Which of 13 crystals that contain tungsten had a formation energy of -0.86 eV/atom, within 0.09 eV/atom? The formation energy was calculated for one candidate at a time with LDA in VASP.

For each candidate, the mean nearest-neighbour distance was known from previous calculations. These values are collected in the following table.

```
candidate  structure  mean nearest-neighbour distance (Å)
W3Si5Ge           Cm                                2.585
TaCrWC         P-6m2                                2.260
WSeS             R3m                                2.434
Nb2W3C2N3         Pm                                2.176
RuWN2           Pmm2                                2.099
W4MoN5         P-6m2                                2.162
W2F5            C2/c                                1.990
CoCuW         P3_112                                2.492
AlIrWMo         Pmmm                                2.602
WO2           rutile                                1.958
Nb3AgPtW3       Pmmm                                2.745
WMoO5           I4mm                                1.861
IrW           P4/nmm                                2.687
```

This rule held for crystals that contain tungsten in earlier results: those with a larger mean nearest-neighbour distance mostly had a higher formation energy. It shaped the order of the search.

The search began with IrW, which gave -0.10 eV/atom. The value was too high, pointing to a smaller mean nearest-neighbour distance. The next candidate, WSeS with 2.434 Å, gave -0.80 eV/atom. That was close enough to -0.86 eV/atom, so this crystal was the one the search had been looking for. It took two runs.